## Selecting from point defects in crystals that contain selenium by change in volume per atom

The search covers 12 point defects in crystals that contain selenium, with a change in volume per atom of −0.82 %, within 0.20 %, as the aim. One candidate at a time is calculated with PBE+D3(BJ) in VASP.

The table below lists the distance to the site's neighbours of every candidate, taken from earlier calculations.

```
candidate    crystal structure                                                               defect  mean distance to neighbours (Å)
TaSnSe4                  P-3m1                                           In-doped, cell of 24 atoms                             2.75
Sb2Te2Se                  R-3m                                            I-doped, cell of 35 atoms                             3.18
Ga4TeSe2S                 P3m1                                           Bi-doped, cell of 32 atoms                             2.73
BiSbTeSe2                  R3m                                                             14.3% As                             3.00
BiSbSe2Br2              P2_1/m                                            S-doped, cell of 24 atoms                             2.62
Sb2SeSI2                Pmn2_1                                           Cd-doped, cell of 24 atoms                             2.72
PtSe2                CdI2 type  P-doped, −1.5% biaxial strain in the (0001) plane, cell of 27 atoms                             2.40
TaSe2                 P6_3/mmc                                           As-doped, cell of 36 atoms                             2.58
BiSb3Te3Se3                R3m                                           Cl-doped, cell of 30 atoms                             3.09
Zr2HfSeS5                 P3m1                                           As-doped, cell of 36 atoms                             2.74
Ga4TeSe3                  P3m1                                           Br-doped, cell of 32 atoms                             2.67
W3MoSe7S                  P3m1                                           Bi-doped, cell of 36 atoms                             2.80
```

The choice is guided by earlier results for point defects in crystals that contain selenium, in which the change in volume per atom is mostly larger where the distance to the site's neighbours is larger.

The first candidate is Bi-doped W3MoSe7S, with a change in volume per atom of 3.40 %. Too high. Moving to a smaller distance to the site's neighbours, the next candidate is P-doped PtSe2 (2.40 Å), which gives −1.28 %. This result is too low, so a crystal with a larger distance to the site's neighbours is taken next: S-doped BiSbSe2Br2, with a distance to the site's neighbours of 2.62 Å. It gives −0.88 %. This crystal is therefore the one sought, found after three runs.